### Value of the strain along [0001] under uniaxial stress for a chosen mean nearest-neighbour distance in MgGeN2 (P3m1)

Which strain along [0001] under uniaxial stress gives MgGeN2 (P3m1) a mean nearest-neighbour distance of 1.889 Å, within 0.001 Å? Runs with PET-OMat-S in UPET 0.3.1 settle the question. Calculations are available only at the following settings: -1.6, -0.8, 0, +0.8 and +1.6 %.

The first run, at +1.6 %, gives 1.897 Å. Because stretching a crystal usually moves its atoms apart and the value so far is too high, +0.8 % is the setting to try next. It gives 1.895 Å. A straight line through the two latest runs gives about −1.60 %. Rounded to the nearest setting, −1.6 %, the run yields 1.889 Å. The result meets the target of 1.889 Å within the tolerance, so no further run is needed. The search took three runs.

The table lists each of these runs in sequence.

```
strain (%)	mean nearest-neighbour distance (Å)
1.6	1.897
0.8	1.895
-1.6	1.889
```